Among 10 films with (001) faces that contain oxygen, which one has an electron affinity of 2.67 eV, within 0.10 eV? We calculate the electron affinity one candidate at a time with PBEsol in GPAW.

The earlier calculations give us the band gap of every candidate, as the table shows:

| candidate | crystal structure | film | band gap (eV) |
|---|---|---|---|
| Ba2SnO4(001) | – | 13 Å, Ba at the surface | 2.51 |
| Al2O3(001) | C2/m | 5.5 Å | 3.01 |
| Sr3Cd2O5(001) | – | 13 Å, Cd at the surface | 0.58 |
| Zn2Te3O8(001) | C2/c | 5.8 Å | 3.31 |
| AlHO2(001) | Pa-3 | 4.8 Å | 4.34 |
| LuNbO4(001) | P2/c | 7.8 Å | 3.47 |
| LaNbO4(001) | I4_1/a | 5.8 Å | 4.16 |
| Si2Sn3O10(001) | – | 8 Å, Si at the surface | 0.65 |
| Ti2SeO3(001) | – | 9 Å, Se at the surface | 1.64 |
| BiVO4(001) | I4_1/a | 5.8 Å | 2.60 |

Earlier results for films with (001) faces that contain oxygen show that a larger band gap mostly goes with a smaller electron affinity, and we use that to pick the next candidate.

First up is BiVO4(001), which gives 4.67 eV.

We're above the target, so we pick LaNbO4(001), whose band gap of 4.16 eV is larger. That gives 2.64 eV.

That matches the target of 2.67 eV, so this is the crystal the search was after.